For Al2AsP (R3m), we look for the biaxial strain in the (0001) plane at which the mean nearest-neighbour distance equals 2.4305 Å within a tolerance of 0.0020 Å. The answer is found by running PBE calculations in CP2K 2026.2 at several settings. Calculations in this data set can be run only at -2.4, -1.2, 0, +1.2 and +2.4 %, and no intermediate settings are available.

Starting at 0 %, the value obtained is 2.4128 Å. The value so far was too low, and since stretching a crystal usually moves its atoms apart, the search moved to +1.2 %, which gave 2.4231 Å.

From a straight line through the previous two points, the target should lie at about +2.1 %. The run at +2.4 %, the closest setting available, returns 2.4318 Å. This is within the tolerance of the target, so the search ended here after three runs.